Among 8 sheets that contain mercury, one with an ionisation energy of 6.16 eV within 0.04 eV is the goal. We compute the ionisation energy candidate by candidate with LAK in VASP 6.6.1. A prior relaxation with PBEsol supplies the crystal structures for these calculations.

Previous calculations fix the band gap of every candidate. The table below gathers these results.

| candidate | band gap (eV) |
|---|---|
| HgPSeS2 | 2.31 |
| ZnHgI4 | 1.41 |
| NbHgSeS2 | 1.78 |
| ZnHgCl4 | 3.35 |
| ZnHgBr4 | 2.58 |
| TaHgSeS2 | 2.01 |
| HgSbSeS2 | 1.57 |
| HgBiSeS2 | 1.07 |

Earlier results for sheets that contain mercury show that those with a larger band gap mostly have a higher ionisation energy, and this guides the choice of the next candidate.

The first candidate is HgPSeS2, and its ionisation energy is 6.26 eV. To bring the result down, the next candidate is TaHgSeS2, whose band gap of 2.01 eV is smaller. It gives 6.37 eV. Against expectation, TaHgSeS2 lands further from the target. The band gap alone does not govern the result, so we keep searching. Since the value is too high, the search moves to NbHgSeS2, whose band gap is smaller at 1.78 eV. Its result is 6.28 eV. A straight line through the last two results puts the target at a band gap of about 1.47 eV. Of the candidates left, ZnHgI4 comes nearest with 1.41 eV, and it gives 6.16 eV. This crystal is the one the search looks for, so the search ends.